The aim is to find, among 12 crystals that contain silicon, a crystal whose mean nearest-neighbour distance is 2.95 Å to within 0.03 Å. Candidates were calculated one after another using MACE-MPA-0 in MACE 0.3.16. Each candidate is listed below together with its known mean atomic mass.

```json
[
  {"candidate": "Si8GeSn (R3m)", "mean atomic mass (u)": 41.60},
  {"candidate": "BaSi (Cmcm)", "mean atomic mass (u)": 82.71},
  {"candidate": "Pd3PtSi4 (Amm2)", "mean atomic mass (u)": 78.34},
  {"candidate": "SiO2 (Ima2)", "mean atomic mass (u)": 20.03},
  {"candidate": "BaGaNi2Si (I4mm)", "mean atomic mass (u)": 70.50},
  {"candidate": "CoNiRuSi6 (I4mm)", "mean atomic mass (u)": 43.02},
  {"candidate": "CoNi4Si5 (Cmmm)", "mean atomic mass (u)": 43.41},
  {"candidate": "Cd4SiSnO8 (I-4)", "mean atomic mass (u)": 51.74},
  {"candidate": "TiPtRu2Si4 (Pm)", "mean atomic mass (u)": 69.68},
  {"candidate": "Ni4Si3Ge (Pm)", "mean atomic mass (u)": 48.96},
  {"candidate": "SrCaAl4Si4 (P2/m)", "mean atomic mass (u)": 34.80},
  {"candidate": "SiC (zinc blende)", "mean atomic mass (u)": 20.05}
]
```

Within crystals that contain silicon, the mean atomic mass and the mean nearest-neighbour distance have mostly risen together in earlier results, those with a higher mean atomic mass having a larger mean nearest-neighbour distance. The next candidate is chosen accordingly.

The first candidate is SiO2, whose mean nearest-neighbour distance comes out as 1.62 Å. To raise the result, a candidate with a higher mean atomic mass is needed. BaSi, at 82.71 u, gives 2.95 Å. The result falls within the tolerance, so this crystal is the one that was looked for, and the search ends after two runs.